Which of the crystals that contain sulfur reaches the wanted elastic constant C11

This search goes through 9 crystals that contain sulfur until one reaches an elastic constant C11 of 84.57 GPa within 3.00 GPa. Calculations use MACE-MPA-0+D3(BJ) in MACE 0.3.16, one candidate at a time. The volume per atom of each candidate is known from earlier calculations:

| candidate | volume per atom (Å³) |
|---|---|
| WS2 (R3m) | 17.67 |
| SnS2 (P4_2/nmc) | 25.14 |
| Al2SeS (P3m1) | 23.43 |
| Zn3Be2HgS6 (P3m1) | 18.57 |
| GaIn3Te2SeS (P3m1) | 30.39 |
| CaSn3S4 (Pm-3m) | 23.98 |
| ZrTiSe2S2 (P3m1) | 21.58 |
| TiSn4S10 (P-3m1) | 21.47 |
| In4Se3S (P3m1) | 29.48 |

Earlier results for crystals that contain sulfur show that those with a larger volume per atom mostly have a lower elastic constant C11. This guides the choice of the next candidate. For Zn3Be2HgS6, the first candidate, the calculated elastic constant C11 is 117.74 GPa. Too high. The next candidate, TiSn4S10, has a larger volume per atom of 21.47 Å³ and gives 140.98 GPa. TiSn4S10 goes against the rule of thumb: its result is further from the target, so other factors besides the volume per atom matter. Since the value is too high, we choose SnS2, whose volume per atom is larger at 25.14 Å³. The result is 83.63 GPa. This crystal meets the target of 84.57 GPa within tolerance, so the search stops.